The question is at which share of Be replaced by Zn the maximum zone-centre vibration frequency of BeCu (CsCl type) reaches 341.87 cm⁻¹, within 10.00 cm⁻¹. I answered it with PBEsol calculations in VASP. Only 0, 33.3, 66.7 and 100 % are available as settings for the runs.

Starting at 33.3 %, the result is 417.92 cm⁻¹.
The value is above the target. With a single point the direction is unknown, so I tried 100 % next, which gives 212.80 cm⁻¹.
Drawing a straight line through the last two results gives roughly 58 %. The next run is at 66.7 %, the nearest available setting, and gives 337.82 cm⁻¹.
That meets the target within the tolerance, and the search ends there.